The biaxial strain in the (0001) plane that brings the in-plane stress of InAlN2 (P3m1) to −3.10 GPa ± 0.60 GPa is sought, using PBE+D3(BJ) in ABINIT. The available settings are limited to -2, -1, +1 and +2 %. No other values can be run.

A first calculation at +1 % yields 3.00 GPa.

More stretching needs more tensile stress. As the value is too high, −2 % is the next setting to try. It gives −6.71 GPa.

The last two runs, joined by a straight line, meet the target at roughly −0.9 %. The next run is at −1 %: −3.25 GPa.

The result lies within the tolerance, and no further runs are needed.